For MgZn3O4 (P3m1), the aim is to locate the biaxial strain in the (0001) plane at which the volume per atom equals 12.490 Å³ within 0.010 Å³. The runs below were done with PET-OMat-S in UPET. For this question the available runs cover -1, -0.5, 0, +0.5 and +1 % only.

At +0.5 %, the starting point, the calculation yields 12.430 Å³.

So far the result is too low. It is known that stretching a crystal usually gives it more volume, so +1 % is the natural next step, and it gives 12.494 Å³. This result lies within the tolerance, and the search ends.